## Searching crystals with the wurtzite structure for a target elastic constant C12

For 8 crystals with the wurtzite structure, LDA calculations in Quantum ESPRESSO 7.5 determine the elastic constant C12 one crystal at a time until one matches 39.8 GPa within 0.9 GPa. The table below shows the formation energy of each candidate, as found in earlier calculations.

```
candidate  formation energy (eV/atom)
ZnTe                          -0.3744
BP                            -0.4483
GaN                           -0.7904
AlSb                          -0.1475
AlP                           -0.6011
InP                           -0.2087
CdS                           -0.6748
GaP                           -0.4022
```

Earlier results for crystals with the wurtzite structure show that those with a higher formation energy mostly have a lower elastic constant C12. This guides the choice among the candidates.

For BP, the first candidate, the calculation yields 66.1 GPa. Too high, so we choose InP, whose formation energy is higher at -0.2087 eV/atom. Its result is 52.9 GPa. The result exceeds the target. We pick AlSb, with a higher formation energy of -0.1475 eV/atom, and obtain 39.2 GPa. This crystal reaches the target of 39.8 GPa within the tolerance, and the search stops.